Using PBEsol in VASP 6.6.1, the defect formation energy is calculated for one candidate after another, in order to find which of 13 point defects in crystals that contain arsenic reaches 3.345 eV within 0.100 eV. Earlier calculations give the following values of maximum shift of a host atom for the candidates.

```
candidate   crystal structure                                                                         defect  max. shift of a host atom (Å)
Al6InAs2P5               Imm2                     P-on-As antisite (next to 2 Al and 2 In), cell of 28 atoms                          0.064
Al2AsP                     Cm  P-on-As antisite, −3.6% biaxial strain in the (11-20) plane, cell of 36 atoms                          0.064
Al8Sb3AsP4                R3m                                                   Sb vacancy, cell of 31 atoms                          0.714
In4AsN3                 P-43m                                               F interstitial, cell of 33 atoms                          0.078
Al2GaAs2P                P3m1                                              Li interstitial, cell of 25 atoms                          0.066
Al4BiAs3                 P3m1                                     As vacancy (site 1 of 3), cell of 31 atoms                          0.908
Ga2AsP                    R3m                               P-on-As antisite (site 1 of 2), cell of 32 atoms                          0.064
Sr2Sc2As2C              P-6m2                                                   Sr vacancy, cell of 27 atoms                          0.363
BaSrPt2As2              P-3m1                                                   Pt vacancy, cell of 23 atoms                          0.049
ScAlAsP                Pmn2_1                                              Al interstitial, cell of 33 atoms                          0.473
In4As3P                   R3m                                     As vacancy (site 1 of 3), cell of 31 atoms                          0.330
Sb3AsSe3                  R3m                                            Se-on-Sb antisite, cell of 28 atoms                          0.250
Ga5Sb2AsP2                 Cm                              As-on-Sb antisite (site 1 of 2), cell of 30 atoms                          0.151
```

Since earlier results for point defects in crystals that contain arsenic show that a larger maximum shift of a host atom mostly accompanies a higher defect formation energy, this relation serves as a guide in choosing among the candidates. The first crystal calculated is the Sb vacancy in Al8Sb3AsP4, with a result of 2.745 eV. To raise the result, the search moves to a larger maximum shift of a host atom: the As vacancy in Al4BiAs3, with 0.908 Å, gives 3.408 eV. This lies within the tolerance, and the crystal is accordingly the one sought.